Using the unnamed code with PBE+D3(BJ), we search for the biaxial strain in the (0001) plane that gives ZrVS4 (P-3m1) a density of 3.919 g/cm³, accepting any result within 0.006 g/cm³ of this value. Only the settings -0.5, 0, +0.5 and +1 % are admissible in the runs, which means that the search proceeds over these values alone.

We begin at 0 %, where the calculation yields 3.931 g/cm³. As the current result is too high and stretching a crystal usually lowers its density, the search continues on the side this indicates, with +0.5 %. That run gives 3.900 g/cm³. Between the neighbouring settings 0 % and +0.5 % the result passes the target of 3.919 g/cm³, but neither lies within the tolerance, so no setting is found. The nearest is 0 %, which gives 3.931 g/cm³. A linear interpolation between the two results reaches the target at roughly +0.19 %.